## A target elastic constant C13 among crystals of space group I4_1/a

Of 10 crystals of space group I4_1/a, one is sought whose elastic constant C13 is 135.9 GPa, within 4.0 GPa. Runs use MACE-MPA-0 in MACE, one candidate after another. The mean nearest-neighbour distance of every candidate is already known from earlier calculations. The values are these.

| candidate | mean nearest-neighbour distance (Å) |
|---|---|
| SrWS4 | 2.358 |
| Au2PbO4 | 2.122 |
| CeAsO4 | 1.858 |
| NbO2 | 1.983 |
| BaTeO4 | 2.010 |
| ZrNb2H4 | 1.991 |
| K2Si2O5 | 1.837 |
| ScNbO4 | 1.956 |
| ScAsO4 | 1.811 |
| In4Au | 2.907 |

Earlier results suggest a rule for crystals of space group I4_1/a. Those with a larger mean nearest-neighbour distance mostly show a lower elastic constant C13, and the next candidate is picked accordingly. For NbO2, the first candidate, the elastic constant C13 is 166.1 GPa. Too high. The next candidate should have a larger mean nearest-neighbour distance, so Au2PbO4 (2.122 Å) is tried. It gives 43.2 GPa. A straight line through the last two results puts the target at a mean nearest-neighbour distance of about 2.017 Å. Of those left, BaTeO4 comes nearest (2.010 Å) and gives 39.0 GPa. Against the rule of thumb, BaTeO4 ends up further from the target. Clearly mean nearest-neighbour distance is not the only factor. The search goes on. Since the value is too low, ZrNb2H4 is chosen for its smaller mean nearest-neighbour distance of 1.991 Å. Its result is 135.2 GPa. This is the crystal that was looked for, so the search ends here.